Matching a target change in volume per atom within point defects in crystals that contain selenium

Search among 14 point defects in crystals that contain selenium for a change in volume per atom of 7.70 % within 0.20 %, calculating one candidate at a time with r2SCAN+rVV10 in VASP 6.6.1.

The distance to the site's neighbours of each candidate is known from earlier calculations.

| candidate | crystal structure | defect | mean distance to neighbours (Å) |
|---|---|---|---|
| Mo2TeSe2S | P3m1 | 25% Cl | 2.593 |
| Mo4Te5Se3 | Pm | Br-doped, cell of 24 atoms | 2.647 |
| NbWSe3S | P3m1 | 16.7% As | 2.526 |
| SnSe2 | CdI2 type | Si-doped, cell of 27 atoms | 2.519 |
| GeSnTeSe | Pmn2_1 | 25% Bi, −3% biaxial strain in the (010) plane | 2.983 |
| Ge4TeSeS2 | Pm | 12.5% Ga | 2.582 |
| HgSe | P3_221 | Mn-doped, cell of 24 atoms | 2.532 |
| PdSe | NiAs type | Au-doped, cell of 36 atoms | 2.750 |
| Ge2SeS | Pm | 12.5% As | 2.515 |
| Se | P3_121 | 11.1% Cu | 2.409 |
| PbSe | rock salt | 25% I | 3.216 |
| Cd3TeSeS | P3m1 | Bi-doped, −1.5% biaxial strain in the (0001) plane, cell of 24 atoms | 2.821 |
| Sn3SeS5 | P3m1 | Te-doped, cell of 36 atoms | 2.854 |
| W4TeSe3S4 | Pm | 25% Cr | 2.393 |

Earlier results for point defects in crystals that contain selenium show that those with a larger distance to the site's neighbours mostly have a larger change in volume per atom. This guides the choice.

1. Beginning with W4TeSe3S4 with 25% Cr, the result is -2.20 %.
2. The value lies below the target, and a candidate with a larger distance to the site's neighbours is taken: GeSnTeSe with 25% Bi (2.983 Å), which gives -0.88 %.
3. The result is too low, so PbSe with 25% I follows, its distance to the site's neighbours larger at 3.216 Å. Result 7.59 %.

This is the crystal sought, found after three runs.